Among 12 crystals that contain aluminium, I look for one with a band gap of 5.692 eV, within 0.200 eV, calculating one candidate at a time with PBE0@PBE in GPAW. Before these calculations, PBEsol serves to relax the crystal structures. Here is the known mean atomic mass of every candidate.

| candidate | structure | mean atomic mass (u) |
|---|---|---|
| AlGaIn2As2P2 | Pm | 67.3 |
| Al5C3N | P6_3/mmc | 20.5 |
| AlSb | wurtzite | 74.4 |
| ZrAl2PbO6 | P4/mmm | 44.8 |
| LaAl2BiO6 | Fm-3m | 49.8 |
| YAl3N4 | P3m1 | 28.2 |
| Al2SbP | P-4m2 | 51.7 |
| Al2Se3 | Cc | 58.2 |
| BaAlGaO3F2 | P-62c | 40.0 |
| MgAl4CdO8 | F-43m | 26.6 |
| AlB3N4 | P-43m | 14.4 |
| InAlN2 | Pm | 42.5 |

Earlier results for crystals that contain aluminium show that those with a higher mean atomic mass mostly have a smaller band gap, and I use that to guide the choice.

For InAlN2, the first candidate, the band gap comes out at 3.543 eV. The value is too low. Next is Al5C3N, with a lower mean atomic mass of 20.5 u, and it gives 3.062 eV. Al5C3N breaks the rule of thumb and lands further from the target. The mean atomic mass is only part of it. Since the result lies below the target, I pick AlB3N4, whose mean atomic mass is lower at 14.4 u. It gives 5.633 eV. This meets the target 5.692 eV within the tolerance, and the search ends with this crystal.